## Screening crystals that contain zinc by minimum direct gap

The target was a minimum direct gap of 6.029 eV, within 0.100 eV, among 11 crystals that contain zinc. Calculations used PBE0 in VASP, one candidate at a time. The geometries came from an earlier relaxation with PBEsol.

For all candidates, the mean atomic mass was known beforehand:

```
candidate      structure  mean atomic mass (u)
Mg3ZnO4           P4/mmm                 25.29
ZnHgSiSe2S2          P-4                 73.73
CdZnS2             P-4m2                 60.48
ZnPbO2            P4/nmm                 76.14
MgZn2O3             P3m1                 33.84
Zn6TeS5             P31m                 56.68
ZnCdSeS             P3m1                 72.21
Zn4TeSeS2           P3m1                 66.53
ZnS          zinc blende                 48.72
ZnHgSeS              R3m                 94.25
ZnGa4CdO8          F-43m                 41.76
```

The search drew on earlier results for crystals that contain zinc, in which a higher mean atomic mass mostly coincided with a smaller minimum direct gap.

1. For ZnHgSeS, the first candidate, the result was 1.424 eV.
2. Too low. A lower mean atomic mass was sought, and Mg3ZnO4, at 25.29 u, gave 6.043 eV.

The match was found here, after two runs.